Our target is a mean nearest-neighbour distance of 2.384 Å for Si11Sn (R3), within 0.002 Å, and the setting to vary is the biaxial strain in the (0001) plane. Each run is an LDA calculation in GPAW 26.7.0. The choice is limited, as the calculations can be carried out only at 0, +1.5, +3 and +4.5 %.

A first calculation at 0 % comes out at 2.352 Å. So far the value is too low. Since stretching a crystal usually moves its atoms apart, the next setting to try is +1.5 %, which gives 2.370 Å.

If the last two results are joined by a straight line, the target lies at about +2.7 %. The nearest setting available, +3 %, gives 2.384 Å. That lies within the tolerance, and no further runs are needed.